The question is at which strain along [100] under uniaxial stress the uniaxial stress of MgZnO2 (Pmc2_1) reaches 0.71 GPa, within 0.10 GPa. We answer it with rigid-ion Morse calculations in LAMMPS. Runs exist for -1.6, -0.8, +0.8 and +1.6 %. Those are the only settings we can pick from.

Starting at -0.8 %, the result is -0.75 GPa. The current value is too low. It is known that more stretching needs more tensile stress. Following that, the next setting is +0.8 %, with a result of 0.70 GPa. So the result falls within the tolerance, and the search is finished after two runs.